Selection of a crystal from crystals of space group Imm2 for a set effective hole mass

Among 9 crystals of space group Imm2, a crystal with an effective hole mass of 2.350 mₑ, to within 0.040 mₑ, was sought. Candidates were calculated one after another with PBE, using VASP. Earlier calculations had already provided the band gap for each candidate, as shown below.

| candidate | band gap (eV) |
|---|---|
| LaScAl2O6 | 3.70 |
| Al2BAs2P | 0.56 |
| Zn3TeSeS | 0.98 |
| Al7Sb4P3 | 0.73 |
| ZrHfTi2O8 | 2.31 |
| YScAl3N5 | 1.07 |
| AlGaTlP3 | 0.70 |
| BeCd2O3 | 0.49 |
| Y2Sc3Ga2N7 | 0.78 |

Among crystals of space group Imm2, a larger band gap had been found mostly to go with a larger effective hole mass in earlier results. The search made use of this trend. The first calculation, for BeCd2O3, yielded 0.343 mₑ. Being too low, the result led to the choice of ZrHfTi2O8, a crystal with a larger band gap of 2.31 eV, which yielded 2.331 mₑ. This crystal matched the target of 2.350 mₑ, and the search ended after two runs.